Using GPAW 26.7.0 with PBE, I looked for the strain along [100] under uniaxial stress at which the volume per atom of ScNbVMo (Pm) came to 17.131 Å³, allowing a deviation of 0.004 Å³. I was limited to runs at 0, +0.75, +1.5 and +2.25 %, so no intermediate settings were tried.

The first run, at 0 %, gave 17.068 Å³. The result so far was too low, and stretching a crystal usually gives it more volume. That pointed to +1.5 % as the next setting, which gave 17.132 Å³.

That matched the target of 17.131 Å³ within the tolerance, so I stopped. Between the runs, an interpolation put the exact value of 17.131 Å³ at around +1.477 %.